# Search for a specified density of states near the Fermi level in crystals of three elements

The aim is to find, among 13 crystals of three elements, one whose density of states near the Fermi level equals 0.239 states/eV per atom within 0.020 states/eV per atom. Candidates are calculated one at a time with rSCAN, using VASP 6.6.1. Structural relaxation had been carried out with r2SCAN+rVV10 before the present calculations. The mean atomic mass of each candidate is already known and is listed below.

| candidate | structure | mean atomic mass (u) |
|---|---|---|
| PtWTe4 | P2/m | 148.2 |
| SiGeC | P-3m1 | 37.6 |
| MoSnTe4 | P3m1 | 120.8 |
| PtWSe4 | P2/m | 115.8 |
| CdSnTe2 | P-6m2 | 121.6 |
| MoSnTe4 | P2/m | 120.8 |
| ScBN2 | Aem2 | 20.9 |
| PtMoTe4 | P2/m | 133.6 |
| MoSnSe4 | P3m1 | 88.4 |
| HgGeSe | P3m1 | 117.4 |
| CdGeSe | P3m1 | 88.0 |
| InBN2 | P-6m2 | 38.4 |
| GePbC | P-3m1 | 97.3 |

The choice of candidates follows a trend from earlier results for crystals of three elements: a higher mean atomic mass mostly comes with a higher density of states near the Fermi level. For PtWTe4, the first candidate, the density of states near the Fermi level comes out as 0.537 states/eV per atom. The value is too high. We therefore turn to MoSnSe4, whose mean atomic mass is lower at 88.4 u, and obtain 0.245 states/eV per atom. The search is thus complete after two runs, with this crystal as the result.